Calculations with PBE in VASP are used to identify the strain along [010] under uniaxial stress that brings the uniaxial stress of Al5CoNi3Ru (Amm2) to -4.0 GPa, within 0.7 GPa. For this purpose, computations are limited to the values -3, -1.5, +1.5 and +3 %.

The first run, at +3 %, gives 7.0 GPa. It is known that more stretching needs more tensile stress. As the value at this stage is too high, the search proceeds to +1.5 %, which gives 3.6 GPa. Drawing a straight line through the two most recent runs gives an estimate of about -1.9 %. Of the available settings, -1.5 % lies nearest, and the run there gives -3.6 GPa. The value falls within the accepted tolerance, which brings the search to an end after three runs.

All of the runs are collected below, in the sequence in which they were made.

| strain (%) | uniaxial stress (GPa) |
|---|---|
| 3 | 7.0 |
| 1.5 | 3.6 |
| -1.5 | -3.6 |